Matching a target band gap within crystals of space group P6_3/mmc

We search 13 crystals of space group P6_3/mmc for one with a band gap of 4.7 eV, within 0.2 eV, and calculate the band gap with G0W0@PBE in VASP for one candidate at a time. The crystal structures come from an earlier relaxation with LDA.

Each candidate comes with a known mean atomic mass, listed below.

| candidate | mean atomic mass (u) |
|---|---|
| CuScO2 | 35.1 |
| InCuO2 | 52.6 |
| LiGaO2 | 27.2 |
| SrO | 51.8 |
| MgO | 20.2 |
| CsLiO | 51.9 |
| ScN | 29.5 |
| NaLiO | 15.3 |
| NaF | 21.0 |
| LiInO2 | 38.4 |
| GaCuO2 | 41.3 |
| GaInO3 | 46.5 |
| GaAgO2 | 52.4 |

The search relies on earlier results for crystals of space group P6_3/mmc, in which a higher mean atomic mass mostly comes with a smaller band gap.

Our first calculation, for LiInO2, yields a band gap of 3.4 eV. We are below the target and move to a lower mean atomic mass: ScN, at 29.5 u, yields 1.6 eV. The result for ScN moves away from the target, against the rule of thumb, so mean atomic mass does not decide everything. We continue the search. We are below the target and move to a lower mean atomic mass: NaLiO, at 15.3 u, yields 5.8 eV. A linear estimate from the last two results suggests a mean atomic mass of roughly 19.0 u. The closest remaining candidate is MgO, with 20.2 u, whose calculation yielded 5.8 eV. We are above the target and move to a higher mean atomic mass: LiGaO2, at 27.2 u, yields 4.6 eV. This crystal meets the criterion, and the search closes.